The aim was to find which of 9 crystals that contain hafnium has a volume per atom of 10.721 Å³ to within 0.500 Å³. Candidates were calculated one after another with UPET 0.3.1 at the PET-OMAD-S level. The following table gives the known mean atomic mass for each candidate.

\begin{tabular}{lrr}
\hline
candidate & structure & mean atomic mass (u) \\
\hline
Hf3Ge5Sn2 & R3m & 113.6 \\
SrHfSb2S2 & P4mm & 95.6 \\
HfSnO4 & P4/nbm & 60.2 \\
Hf3TiO8 & I-42m & 59.3 \\
HfMoSi & P-62m & 100.8 \\
Hf6NbC4N3 & R3m & 89.6 \\
ZrHfAl & Ima2 & 98.9 \\
HfGa2 & I4\_1/amd & 106.0 \\
HfTi3N4 & Cmmm & 47.3 \\
\hline
\end{tabular}

Earlier results for crystals that contain hafnium show that those with a higher mean atomic mass mostly have a larger volume per atom. This trend was used to guide the choice of candidates. For ZrHfAl, the first candidate, the volume per atom was calculated as 20.080 Å³. As the value was too high, HfSnO4 was taken next because of its lower mean atomic mass of 60.2 u. A value of 11.062 Å³ was obtained. This crystal matches the target of 10.721 Å³ within the tolerance and was accordingly taken as the result of the search.